**BaCu2Se2 (I4/mmm): setting the volume per atom by biaxial strain in the (001) plane**

Sought here is the biaxial strain in the (001) plane that gives BaCu2Se2 (I4/mmm) a volume per atom of 21.67 Å³ within 0.02 Å³. The values come from r2SCAN in GPAW. At settings other than -1.5, -1, -0.5 and 0 %, no runs can be done.

First run: 0 %, giving 21.72 Å³.

The value so far is too high. Since stretching a crystal usually gives it more volume, the next run moves to −0.5 %, which gives 21.60 Å³. Outcome: no setting qualifies. The target, 21.67 Å³, sits between the results for the adjacent settings −0.5 % and 0 %, and both miss the tolerance. Best is 0 %, at 21.72 Å³. A linear estimate places the target near −0.21 %.